Task: find the pressure at which the lattice parameter a of Bi2SO2 (Pnnm) reaches 3.82 Å within 0.01 Å, using PBEsol calculations in the unnamed plane-wave code. Runs can be made at 0, 4, 8, 12 and 16 GPa only.

Start at 12 GPa, which gives 3.71 Å. The current value is too low. As pressure usually shortens the lattice parameters, 4 GPa is the setting to try next. It gives 3.78 Å. The last two runs, joined by a straight line, point to about -0.6 GPa. At 0 GPa, the closest available, the result is 3.82 Å. This matches 3.82 Å within the tolerance. The search ends after three runs.